## Finding the biaxial strain in the (001) plane at which VW2 (Fmmm) reaches a chosen density

Using MACE 0.3.16 with MACE-MPA-0, several runs were made to find the biaxial strain in the (001) plane at which VW2 (Fmmm) has a density of 15.21 g/cm³, allowing a difference of 0.02 g/cm³. It should be kept in mind that runs are possible only at -1.6, -0.8, 0, +0.8 and +1.6 %.

The search starts at 0 %, where the result is 15.03 g/cm³. At this stage the value is too low. Since stretching a crystal usually lowers its density, the search moved to -0.8 %, and the calculation there gave 15.14 g/cm³.

From the last two runs, a straight line would reach the target near -1.31 %. Since the nearest available setting is -1.6 %, the next run uses it and gives 15.25 g/cm³. In the end, no setting meets the tolerance. The target of 15.21 g/cm³ is bracketed by the neighbouring settings -1.6 % and -0.8 %, of which -1.6 % is closer, giving 15.25 g/cm³. If the result changes linearly between them, the target would be reached at about -1.31 %.